Using VASP 6.6.1 with r2SCAN+rVV10, a series of runs for LaTe (rock salt) was made to locate the biaxial strain in the (110) plane that gives a Fermi velocity of 6.54 ×10⁵ m/s to within 0.01 ×10⁵ m/s. For every crystal, the structure entering these calculations had first been relaxed with r2SCAN. At -1.5, -0.75, 0, +0.75 and +1.5 %, and at no other setting, runs could be performed.

At 0 %, the initial value is 6.62 ×10⁵ m/s. This is above the target, and since a single run does not show which direction to take, a second run follows at -1.5 %, giving 6.74 ×10⁵ m/s.

A linear estimate from the last two points puts the target near +1.00 %, so the next run is at +0.75 %, the closest available setting. It yields 6.54 ×10⁵ m/s. That is close enough to 6.54 ×10⁵ m/s, and the search concludes after three runs.